Which of 17 crystals of space group P6mm has a volume per atom of 32.7 Å³, within 1.0 Å³? To answer this, the volume per atom is calculated for one candidate at a time with PBE in VASP 6.6.1. Known values of mean atomic mass for the candidates are as follows.

| candidate | mean atomic mass (u) |
|---|---|
| Cs4ErTe | 138 |
| In2TeBr4 | 97 |
| Sn2TeO3 | 69 |
| SnH2 | 40 |
| B2P3 | 23 |
| BiTe | 168 |
| NdTl2P3 | 108 |
| Be2Se3 | 51 |
| Cd3TeSe2 | 104 |
| ZnGe2N2 | 48 |
| PrTaH2 | 81 |
| KNd2Sb3 | 115 |
| Zr2GeCl4 | 57 |
| NdBi2S3 | 110 |
| Na3AlO3 | 21 |
| Sc2AlN2 | 29 |
| Ga3InSe2 | 80 |

The choice is guided by earlier results for crystals of space group P6mm: within that group, those with a higher mean atomic mass mostly show a larger volume per atom.

Beginning with NdTl2P3, the result is 27.0 Å³. The result is below the target, which points to a crystal with a higher mean atomic mass. Cs4ErTe, whose mean atomic mass is 138 u, gives 75.7 Å³. A linear estimate from the last two results places the target at a mean atomic mass of about 112 u. The nearest remaining candidate is NdBi2S3, at 110 u, which yields 26.7 Å³. On a straight line through the two latest results, the target corresponds to a mean atomic mass of about 113 u. Among the remaining candidates KNd2Sb3 is nearest, with 115 u. Its value is 32.1 Å³. Being within the tolerance, this crystal satisfies the search, and no further candidates are examined.